Among 13 crystals that contain cobalt, one with a mean nearest-neighbour distance of 2.5498 Å, within 0.0200 Å, is sought. Calculations use MACE-MPA-0 in MACE, one candidate per run. Known mean atomic mass for all candidates is listed below.

| candidate | mean atomic mass (u) |
|---|---|
| Mn4Co4CN (P4/mmm) | 48.15 |
| NaLiCo2O4 (P2/m) | 26.47 |
| Nb4Co4SiGe3 (P-43m) | 71.11 |
| Co3Pd (P-6m2) | 70.80 |
| CoCu5 (P-3m1) | 62.78 |
| YCo4Ni (Cmmm) | 63.89 |
| Fe2Co3 (I4/mmm) | 57.70 |
| La3Al2CoO9 (P4/mmm) | 44.91 |
| CoRuSiGe (P2_1) | 65.18 |
| CoRh (P-6m2) | 80.92 |
| TaCo2Mo (Cmmm) | 98.69 |
| CoNi2SiGe5 (Imm2) | 63.06 |
| CoPtSi (Pm) | 94.03 |

Earlier results for crystals that contain cobalt mostly pair a higher mean atomic mass with a larger mean nearest-neighbour distance. The next candidate is chosen on that basis.

CoRuSiGe is calculated first and gives 2.3636 Å. The value is too low. CoRh, whose mean atomic mass is higher at 80.92 u, gives 2.5335 Å. The result lies within the tolerance, so the search stops at this crystal.